Selecting a crystal from crystals that contain calcium by its band gap

The aim is to find, among 9 crystals that contain calcium, a crystal with a band gap of 7.73 eV, accepted within 0.30 eV. Each candidate is calculated separately with r2SCAN, using the unnamed code. The calculations start from structures that were relaxed earlier with PBEsol. The mean atomic mass of each candidate is already known and is listed below.

| candidate | structure | mean atomic mass (u) |
|---|---|---|
| Ca2TiMoO6 | P4/mmm | 32 |
| SrCaRu2O6 | I-42m | 43 |
| Ca3CdO4 | P4/mmm | 37 |
| CaZn2Sb2 | P-3m1 | 83 |
| SrCaZr2O6 | I-42m | 41 |
| CaF2 | fluorite | 26 |
| SrCaRu2O6 | P4/nbm | 43 |
| SrCaRu2O6 | P4_2/mcm | 43 |
| CaF2 | rutile | 26 |

Previous results for crystals that contain calcium point to a common trend, in which candidates with a higher mean atomic mass mostly have a smaller band gap. This trend is used to pick the next candidate.

For the first candidate, SrCaRu2O6 (P4/nbm), the calculation gives 0.00 eV. Since the value is too low, a candidate with a lower mean atomic mass is chosen next. This is CaF2 (rutile), whose mean atomic mass is 26 u, and its result is 7.65 eV. At 7.65 eV, the value for CaF2 (rutile) is within the tolerance. The search is complete after two runs.